Question: at which biaxial strain in the (001) plane does the volume per atom of FeNi (P4/mmm) reach 10.686 Å³, within 0.020 Å³? Calculations with PBEsol in VASP 6.6.1 answer it. Runs are possible only at -1.5, -0.75, 0, +0.75 and +1.5 %.

At 0 %, the first result is 10.775 Å³.

The value so far is too high. Since stretching a crystal usually gives it more volume, the next run uses -0.75 %. It gives 10.694 Å³. This lies within the tolerance, so the search ends after two runs.